The aim is to find the strain along [001] under uniaxial stress at which the mean nearest-neighbour distance of Si3Ge2SnN8 (Pm) equals 1.7847 Å to within 0.0006 Å. Calculations were performed with PBE+D3(BJ) in CP2K. Calculations are available only at -2, -1, 0, +1 and +2 %.

Starting at +1 %, the calculation gives 1.7834 Å. The value obtained so far is too low, and stretching a crystal usually moves its atoms apart. The search therefore moved to +2 %, where the result is 1.7864 Å. The search ends without a setting within the tolerance. The target of 1.7847 Å falls between the results at +1 % and +2 %, which are neighbours. Of these, +1 % comes closest with 1.7834 Å. A linear estimate puts the target at about +1.4 %.